## Which of the films that contain tungsten has the surface energy we are after?

We have 16 films that contain tungsten and want one whose surface energy is 1.25 J/m², give or take 0.10 J/m². The surface energy is calculated with GPAW at the PBE level, one crystal at a time.

Here is the mean nearest-neighbour distance of each candidate, as found in earlier calculations.

```json
[
  {"candidate": "W2Mo(010)", "crystal structure": "Cmmm", "film": "4.8 Å", "mean nearest-neighbour distance (Å)": 2.676},
  {"candidate": "WSiN2(11-20)", "crystal structure": "P3m1", "film": "5.8 Å", "mean nearest-neighbour distance (Å)": 1.842},
  {"candidate": "W5Mo2(001)", "crystal structure": "C2/m", "film": "15.8 Å", "mean nearest-neighbour distance (Å)": 2.673},
  {"candidate": "CoPtW2P2(100)", "crystal structure": "Pmn2_1", "film": "4.0 Å", "mean nearest-neighbour distance (Å)": 2.360},
  {"candidate": "PdWSi(001)", "crystal structure": "Pnma", "film": "11.2 Å", "mean nearest-neighbour distance (Å)": 2.463},
  {"candidate": "W4BO(100)", "crystal structure": "I-4m2", "film": "8.7 Å", "mean nearest-neighbour distance (Å)": 2.121},
  {"candidate": "K2WCl6(111)", "crystal structure": "Fm-3m", "film": "11.5 Å", "mean nearest-neighbour distance (Å)": 2.608},
  {"candidate": "VWSi4(110)", "crystal structure": "C2/m", "film": "8.9 Å", "mean nearest-neighbour distance (Å)": 2.529},
  {"candidate": "NbWMoC3(010)", "crystal structure": "Amm2", "film": "7.4 Å", "mean nearest-neighbour distance (Å)": 2.123},
  {"candidate": "Ta2WMo3(010)", "crystal structure": "Amm2", "film": "4.6 Å", "mean nearest-neighbour distance (Å)": 2.611},
  {"candidate": "TaWO4(010)", "crystal structure": "Cmmm", "film": "14.2 Å", "mean nearest-neighbour distance (Å)": 1.983},
  {"candidate": "NbW2(001)", "crystal structure": "I4/mmm", "film": "19.4 Å", "mean nearest-neighbour distance (Å)": 2.734},
  {"candidate": "NbW2Si6(001)", "crystal structure": "C2/m", "film": "9.0 Å", "mean nearest-neighbour distance (Å)": 2.541},
  {"candidate": "TaW2Si6(001)", "crystal structure": "Fmmm", "film": "20.7 Å", "mean nearest-neighbour distance (Å)": 2.602},
  {"candidate": "WMo(010)", "crystal structure": "Cmmm", "film": "11.3 Å", "mean nearest-neighbour distance (Å)": 2.689},
  {"candidate": "WMoC(11-20)", "crystal structure": "R3m", "film": "7.5 Å", "mean nearest-neighbour distance (Å)": 2.061}
]
```

For films that contain tungsten, earlier results suggest that the surface energy is mostly higher where the mean nearest-neighbour distance is larger. This is our guide in choosing the next candidate. The search starts with W4BO(100), for which we obtain 1.98 J/m². Too high. Following the rule of thumb, we move to a smaller mean nearest-neighbour distance and try TaWO4(010) (1.983 Å), which gives 1.20 J/m². That is within the tolerance. TaWO4(010) has the required value, 1.20 J/m², found in two runs.